Problem: find the pressure for which the lattice parameter c of Ge7TeSe6 (C2/m) equals 9.553 Å within a tolerance of 0.010 Å. Calculations use PBEsol in GPAW 26.7.0. Consider only 0, 1.5, 3 and 4.5 GPa, since runs at any other setting are not possible here.

The run at 0 GPa returns 9.695 Å. The value so far is too high. Since pressure usually shortens the lattice parameters, the next setting is 1.5 GPa. It gives 9.621 Å. Drawing a straight line through the last two results puts the target near 2.9 GPa. The closest setting available is 3 GPa. It gives 9.556 Å. This lies within the tolerance, and the search ends.